The question addressed here is at which pressure the lattice parameter a of NbSe2 (P6_3/mmc) equals 3.384 Å to within 0.002 Å. Calculations with PBE+D3(BJ) in VASP 6.6.1 are used to answer it. The available runs are restricted to the settings 0, 1, 2 and 3 GPa.

A first calculation at 0 GPa gives 3.424 Å.

It is known that pressure usually shortens the lattice parameters. With the present value too high, the appropriate next setting is 2 GPa, and it gives 3.396 Å.

Drawing a straight line through the two most recent results gives about 2.9 GPa for the target. The run at 3 GPa, the nearest available setting, gives 3.383 Å.

With this result the target of 3.384 Å is met within the tolerance, and the search ends.